This work finds, by LDA calculations with VASP, the pressure for which the lattice parameter a of Zn3CdTe2Se2 (Pm) equals 5.832 Å to within 0.003 Å. The accessible settings are limited to 0, 0.5, 1 and 1.5 GPa.

At 0 GPa, the initial calculation yields 5.864 Å.

At this stage the result is too high. It is known that pressure usually shortens the lattice parameters. The search therefore moves to 0.5 GPa, which yields 5.846 Å.

From a straight line through the two latest results, the target lies near 0.89 GPa. We use 1 GPa, the closest setting, and obtain 5.830 Å.

Since this matches the target of 5.832 Å within the tolerance, no further runs are needed.